## Identifying a crystal with a chosen elastic constant C33 among crystals that contain silver

Using PET-OMat-S in UPET 0.3.1, we calculate the elastic constant C33 of 10 crystals that contain silver in sequence until one reaches 168.3 GPa within 4.0 GPa.

Below, each candidate is given with its formation energy from prior calculations.

| candidate | formation energy (eV/atom) |
|---|---|
| Li2Ag (P6/mmm) | -0.181 |
| Ni4CuAgSn2 (P4/mmm) | -0.092 |
| NbAgP2 (R-3m) | -0.178 |
| CuAg2Ir3 (P3m1) | 0.198 |
| Co5Ag6Au (P3m1) | 0.255 |
| TiAgGe (P-62m) | -0.206 |
| CoCu4AgSn2 (R3m) | 0.101 |
| InAg2BSe4 (I-4) | -0.241 |
| Ni2AgAuPd2Sn2 (P3m1) | -0.037 |
| NaAl2AgTe4 (I-4) | -0.514 |

Among crystals that contain silver, previous calculations indicate that those with a higher formation energy tend to have a higher elastic constant C33. The search uses this trend.

1. Starting with NbAgP2, we obtain an elastic constant C33 of 157.3 GPa.
2. Since the value lies below the target, we choose Ni4CuAgSn2, a crystal with a higher formation energy (-0.092 eV/atom). It returns 144.9 GPa.
3. Ni4CuAgSn2 departs from the rule of thumb, as its result lies further from the target. Factors beyond formation energy play a role. Since the value lies below the target, we choose CoCu4AgSn2, a crystal with a higher formation energy (0.101 eV/atom). It returns 167.7 GPa.

This crystal meets the target of 168.3 GPa within the tolerance, so the search stops here.